# HfGeO4 (Cmmm): the biaxial strain in the (001) plane needed for a wanted volume per atom

Question: what biaxial strain in the (001) plane gives HfGeO4 (Cmmm) a volume per atom of 10.541 Å³, within 0.040 Å³? The runs below use LDA as implemented in GPAW. Runs are available at -3, -1.5, 0, +1.5 and +3 % and at no other settings.

Starting at 0 %, I get 10.739 Å³. Result so far: too high. It is known that stretching a crystal usually gives it more volume, which points to -3 %. That run gives 10.329 Å³. Fitting a straight line to the last two runs, I expect the target near -1.4 %. The run at -1.5 %, the nearest option, gives 10.525 Å³. This run, at -1.5 % with 10.525 Å³, meets the target. I stop here after three runs.

The table below lists every run described above, in the order I made them.

| strain (%) | volume per atom (Å³) |
|---|---|
| 0 | 10.739 |
| -3 | 10.329 |
| -1.5 | 10.525 |